## Crystals of space group P-6m2 screened for a target elastic constant C12

Out of 15 crystals of space group P-6m2, one with an elastic constant C12 of 23 GPa is wanted, within 2 GPa. The elastic constant C12 of each candidate is calculated separately, with PET-MAD-S 1.6+D3(BJ) in UPET.

For each candidate, the volume per atom has been calculated before. These values are collected in the table below.

| candidate | volume per atom (Å³) |
|---|---|
| GaInTeSe | 29.73 |
| Al4Se3S | 24.07 |
| InSe | 29.25 |
| Ga4Se3S | 23.56 |
| GaSe | 24.38 |
| Y4As2S3 | 25.36 |
| WMoSe2S2 | 19.15 |
| InTe | 35.23 |
| MgZnSe2 | 22.95 |
| GaInSeS | 25.08 |
| WTeSe | 23.04 |
| Al2SeS | 23.41 |
| Y4As2Se3 | 27.59 |
| Y5AlP6 | 26.54 |
| MgZnPF | 16.90 |

Earlier results for crystals of space group P-6m2 show that those with a larger volume per atom mostly have a lower elastic constant C12. This guides the choice of candidates. First, GaSe is calculated, giving 27 GPa. Since the value is too high, the next choice is GaInSeS, with a larger volume per atom of 25.08 Å³. The result is 28 GPa. The result for GaInSeS moved away from the target, against the rule of thumb, so the volume per atom does not settle the matter on its own. The search continues. Since the value is too high, the next choice is Y4As2S3, with a larger volume per atom of 25.36 Å³. The result is 61 GPa. Contrary to the rule of thumb, Y4As2S3 moved the result further from the target. This shows that the volume per atom is not all that matters. We continue. Since the value is too high, the next choice is GaInTeSe, with a larger volume per atom of 29.73 Å³. The result is 21 GPa. The result lies within the tolerance, which makes this the crystal the search set out to find.